The search covers 10 sheets that contain bismuth. The goal is an electron affinity of 4.789 eV, within 0.040 eV. One by one, candidates get an r2SCAN calculation in VASP 6.6.1. The structures themselves were not relaxed here. That was done before, with PBEsol.

Earlier calculations supply one number per candidate: its band gap. The table gives these numbers.

```
candidate    band gap (eV)
BiSbBr6              2.882
Bi2Sb2Te5S           0.877
Bi2PICl2             1.497
Bi4Sb2Se9            0.934
BiSbCl6              3.185
BiSbI6               2.603
Bi4Sb2Te3S6          0.918
GaBiS3               1.619
Bi4Sb2Te9            1.042
BiSb3Se6             0.829
```

A rule of thumb guides the next pick. In earlier results for sheets that contain bismuth, those with a larger band gap mostly have a smaller electron affinity. The search begins with Bi4Sb2Te9. The calculation gives 4.238 eV. That is too low. So the next crystal should have a smaller band gap. We pick BiSb3Se6, with 0.829 eV. It gives 4.801 eV. So the search has found its crystal. It took two runs.